At which shear strain between [001] and [110] does the mean nearest-neighbour distance of GeO2 (rutile) reach 1.8940 Å, within 0.0007 Å? Calculations with vdW-DF-C09 in SIESTA 5.4.2 answer this. Runs can only be done at 0, +1.5, +3 and +4.5 %. Nothing in between is available.

Starting at 0 %, the calculation returns 1.9088 Å.
With the first run at an extreme setting giving too high a value, there was only one way to go, and +3 % was run next, giving 1.8987 Å.
From a linear estimate through the last two points, the target lies near +4.4 %. The closest available setting, +4.5 %, yields 1.8941 Å.
This lies within the tolerance, and the search ends.